## Crystals that contain lead with a desired density

Using VASP with PBE, we screen 9 crystals that contain lead one by one for a density of 5.5 g/cm³ within 0.1 g/cm³. For guidance, the mean atomic mass of each candidate is listed:

```
candidate  structure  mean atomic mass (u)
SnPb5Se6       P-3m1                135.71
Sn2PbS3           P1                 90.13
PbHO2         P4/mmm                 60.05
PbS           I4_1md                119.63
PbS               P1                119.63
PbSb2O        P6/mmm                116.68
LiPb2          Pn-3m                140.45
Sn5PbS6       P4/mmm                 82.76
Rb2PbS2       P6/mmm                 88.45
```

Guided by earlier results, in which crystals that contain lead with a higher mean atomic mass mostly show a higher density, the search proceeds accordingly.

The calculation begins with LiPb2 and yields 7.2 g/cm³. Too high. A lower mean atomic mass is needed, so PbSb2O (mean atomic mass 116.68 u) is calculated, giving 7.3 g/cm³. PbSb2O departs from the expected trend, moving away from the target. Factors beyond the mean atomic mass matter, and the search continues. To lower the result, the next candidate has a lower mean atomic mass: Rb2PbS2 at 88.45 u, yielding 3.0 g/cm³. Too low. A higher mean atomic mass is needed, so Sn2PbS3 (mean atomic mass 90.13 u) is calculated, giving 5.5 g/cm³. This is the crystal sought, found after four runs.